Task: tune the biaxial strain in the (0001) plane until Mn2SbPSe6 (R3) has a density of 5.091 g/cm³, within 0.001 g/cm³. All runs are rVV10 in the unnamed plane-wave code. The available settings are limited to -2.4, -1.2, 0, +1.2 and +2.4 %, and the answer must be sought among these.

At -1.2 % the first run comes out at 5.088 g/cm³. With the value too low and knowing that stretching a crystal usually lowers its density, we step over to -2.4 %. That run gives 5.093 g/cm³. This search ends without a match. The target, 5.091 g/cm³, lies between the results of the neighbouring settings -2.4 % and -1.2 %, and neither is close enough. -2.4 % comes nearest, giving 5.093 g/cm³. A linear estimate puts 5.091 g/cm³ at roughly -1.9 %.